To find which of 8 crystals with the wurtzite structure has a lattice parameter a of 4.3312 Å within 0.0500 Å, candidates are calculated one at a time with PET-MAD-S 1.6 in UPET. The table below gives the mean atomic mass of every candidate, which is known in advance.

| candidate | mean atomic mass (u) |
|---|---|
| InSi | 71.5 |
| CdS | 72.2 |
| TaAs | 127.9 |
| MgSe | 51.6 |
| MgS | 28.2 |
| BeO | 12.5 |
| SiC | 20.0 |
| AlSb | 74.4 |

For crystals with the wurtzite structure, earlier results suggest that the lattice parameter a is mostly larger where the mean atomic mass is higher. The choice of candidates follows this trend.

For the first candidate, CdS, the result is 4.1689 Å. To bring the value up, a crystal with a higher mean atomic mass is chosen: AlSb, at 74.4 u. It gives 4.3625 Å. With this result the target is met, and the search among the crystals is complete.